Using PBE0@PBE in GPAW 26.7.0, we calculate the ionisation energy of one candidate after another from 9 single layers until one comes within 0.100 eV of 6.813 eV. The crystal structures had been relaxed beforehand with another method, PBE+D3(BJ).

Each candidate's band gap, known from earlier work of this kind, is given in the table that follows.

| candidate | band gap (eV) |
|---|---|
| Bi3SbTe6 | 1.96 |
| MgPb3I8 | 4.08 |
| WS2 | 3.11 |
| Hf2SnSe3S3 | 1.91 |
| IO3 | 4.14 |
| AlOF | 8.23 |
| SiGe5P6 | 3.02 |
| GaS | 4.02 |
| SnS2 | 3.09 |

For single layers, previous results indicate that the ionisation energy is mostly higher where the band gap is larger. The search makes use of this when choosing the next crystal. The first candidate is SnS2, whose ionisation energy comes out as 7.686 eV. The result is above the target. We therefore move to a smaller band gap and take Hf2SnSe3S3 (1.91 eV), which gives 6.749 eV. At 6.749 eV, the result for Hf2SnSe3S3 is close enough to 6.813 eV, and two runs were needed to find it.